### Searching crystals of four elements for a target effective electron mass

The aim is to find, among 10 crystals of four elements, one with an effective electron mass of 0.786 mₑ (tolerance 0.020 mₑ). Each candidate is calculated in turn with PBE in CP2K.

The band gap of each candidate is known from earlier calculations and listed below.

```json
[
  {"candidate": "BaCaHf2O6", "structure": "Fm-3m", "band gap (eV)": 3.624},
  {"candidate": "YAlInN3", "structure": "Imm2", "band gap (eV)": 1.193},
  {"candidate": "YTaPb2O6", "structure": "Pmm2", "band gap (eV)": 2.095},
  {"candidate": "LuYAl2O6", "structure": "Pmma", "band gap (eV)": 4.510},
  {"candidate": "MgGeAsP", "structure": "P-4", "band gap (eV)": 0.948},
  {"candidate": "Cs2LiPb3I9", "structure": "P-3m1", "band gap (eV)": 1.430},
  {"candidate": "ZrSnPb2O6", "structure": "I4mm", "band gap (eV)": 2.273},
  {"candidate": "YSc3GaN5", "structure": "Cm", "band gap (eV)": 0.536},
  {"candidate": "Ca2MgZn2O5", "structure": "R3m", "band gap (eV)": 1.466},
  {"candidate": "LaYAl2O6", "structure": "Imm2", "band gap (eV)": 4.173}
]
```

Following earlier results for crystals of four elements, in which a larger band gap mostly came with a larger effective electron mass, the choice is made accordingly.

The first candidate is Ca2MgZn2O5, with an effective electron mass of 0.305 mₑ.

Below the target, hence LuYAl2O6 next, whose band gap of 4.510 eV is larger. Result: 0.779 mₑ.

The result is within tolerance, so this is the crystal sought, and the search ends after two runs.